Target: a density of 9.62 g/cm³ for MnCd2Rh (Heusler), within 0.02 g/cm³. Setting: pressure. Method: PBE in VASP. For this, the options are 0, 1.5, 3, 4.5 and 6 GPa, with nothing outside that list.

The search opens with a run at 0 GPa. The result is 9.25 g/cm³. 1.5 GPa comes next, because the value is too low and pressure raises the density. This run gives 9.37 g/cm³. By a linear estimate from the last two points, the target sits at about 4.6 GPa. The run at 4.5 GPa, the closest available, gives 9.61 g/cm³. That is within tolerance of the target, so the search stops here after three runs.